I wanted to know at which biaxial strain in the (11-20) plane the volume per atom of ScTaS2 (P-3m1) reaches 17.33 Å³, within 0.05 Å³. I answered this with calculations using PBE in SIESTA. The answer has to come from runs at 0, +1.5, +3 and +4.5 %, as I cannot run at any other setting.

I started at 0 %, which gives 16.39 Å³. So far the value is too low. Since stretching a crystal usually gives it more volume, I moved to +1.5 %, which gives 16.65 Å³. A straight line through the last two runs reaches the target at about +5.4 %. The nearest setting available is +4.5 %, which gives 17.32 Å³. This is within the tolerance, so I ended the search here.